For GeSn3Te4 (R3m), which biaxial strain in the (10-10) plane brings the in-plane stress to 0.913 GPa, give or take 0.200 GPa? We find out by running PBEsol in GPAW. Only the settings -2.4, -1.2, +1.2 and +2.4 % can actually be computed here.

A first run at -2.4 % comes out at -1.688 GPa. The current value is too low. From physics, more stretching needs more tensile stress, so the search moves on to +1.2 %. The result is 0.774 GPa. This is within the tolerance, and no further runs are needed.